# Search over strain along [100] under uniaxial stress for a chosen volume per atom of CoSb2 (P2_1/c)

I search for the strain along [100] under uniaxial stress that gives CoSb2 (P2_1/c) a volume per atom of 19.640 Å³ (tolerance 0.020 Å³), calculating with PBEsol in VASP. I can only run the calculations at -2.4, -1.2, 0, +1.2 and +2.4 %.

First run at 0 %: 19.549 Å³.

The last result is too low, and stretching a crystal usually gives it more volume. I therefore chose +1.2 % as the next setting. Result: 19.648 Å³. The run at +1.2 % gives 19.648 Å³, which meets the target. I stop here after two runs.